Which of 12 crystals of four elements has a mean nearest-neighbour distance of 2.48 Å, within 0.02 Å? The mean nearest-neighbour distance is calculated with PET-OMat-S in UPET, one candidate at a time.

The mean atomic mass is already known for every candidate, as listed below.

```
candidate    structure  mean atomic mass (u)
CaMgHf2P4       P4/mmm                    68
NaCu4Se2S2        P3m1                    55
ScAlIn2N4         P2/c                    45
Ba2VSbO6        P4/mmm                    54
Mg2BiSbN4        I-4m2                    54
NiPtIr2Ge4          Pm                   116
MnCr2CoB2           Cm                    40
SrGaCO2         P4/mmm                    40
Cr2W4CN          P-3m1                   108
ScGaGeSe4        I-4m2                    72
TaNbAl12Mo2       Pmmm                    49
HfNbRu4Si4      P4/mmm                    79
```

For crystals of four elements, earlier results suggest that the mean nearest-neighbour distance tends to be larger when the mean atomic mass is higher. We let this guide the search.

A calculation for Ba2VSbO6 comes first and yields 2.19 Å.

The value falls short, which points to a crystal with a higher mean atomic mass. For HfNbRu4Si4 (mean atomic mass 79 u) the calculation yields 2.48 Å.

That matches the target of 2.48 Å, and the search is complete.